# A crystal of required effective hole mass, sought among crystals of four elements

Among 13 crystals of four elements, one is sought whose effective hole mass lies within 0.07 mₑ of 0.40 mₑ. The effective hole mass is obtained candidate by candidate from PBE calculations in VASP 6.6.1. For each candidate, the band gap has already been calculated. The values are as follows.

```
candidate    structure  band gap (eV)
Sr2TiSnO6         Amm2           2.39
NbInGe2O6         Amm2           2.36
LaYNb2O8            P2           3.38
La3ScCo4Te4      P-43m           0.41
LaYZnO4           I4mm           0.74
MgSn2PbO6           R3           1.72
Na2MnZnAs2       P-4m2           0.45
SiGe2PbS5           Cm           0.62
AlGa3B2P6           Pm           0.84
Li2NbAsO6          R-3           2.40
Mg2Cd2Te3Se       Pmm2           1.18
Ca2SnTeO6         C2/m           1.34
Si6GeSnO16        C2/m           3.13
```

Within crystals of four elements, earlier work shows that a larger effective hole mass is mostly found together with a larger band gap, and candidates are chosen accordingly.

Starting with Ca2SnTeO6, one obtains 1.10 mₑ. The result exceeds the target. The next candidate is therefore Na2MnZnAs2, whose band gap is smaller at 0.45 eV, and it yields 0.30 mₑ. From the last two results, a linear estimate suggests a band gap of about 0.56 eV. The remaining candidate nearest to this is SiGe2PbS5 (0.62 eV), giving 0.53 mₑ. The band gap of the wanted crystal should lie between 0.45 eV and 0.62 eV, on the evidence of the results so far and the rule behind the search. No untried candidate is to be found there, so the search stopped after three runs. The nearest result was 0.30 mₑ, for Na2MnZnAs2.